**Selecting crystals of two elements by their Fermi velocity**

We sought the crystal among 12 crystals of two elements whose Fermi velocity is 11.55 ×10⁵ m/s, within 0.30 ×10⁵ m/s. The Fermi velocity was calculated for one candidate at a time with PBEsol in GPAW with local orbitals. Structural relaxation was carried out earlier with a separate method, r2SCAN.

For all candidates, the mean atomic mass is known in advance, as listed below.

```
candidate,structure,mean atomic mass (u)
CoP,rock salt,44.95
ZnS,rock salt,48.72
InAg3,Cu3Au type,109.61
AuSn,P2_1/m,157.84
AuSn,NiAs type,157.84
CoP,NiAs type,44.95
SiSn,rock salt,73.40
MoC,WC type,53.98
GaSb,I-4m2,95.74
Ag3Pt,Cu3Au type,129.67
ScS,rock salt,38.51
AuSn,CsCl type,157.84
```

In earlier results for crystals of two elements, crystals whose mean atomic mass is higher mostly have a higher Fermi velocity. We rely on this trend when selecting candidates.

We started with Ag3Pt, which gave 8.40 ×10⁵ m/s. With the result below the target, we turned to AuSn (NiAs type), whose mean atomic mass of 157.84 u is higher. It yielded 11.69 ×10⁵ m/s. The search ended with AuSn (NiAs type), which gave 11.69 ×10⁵ m/s and met the target of 11.55 ×10⁵ m/s.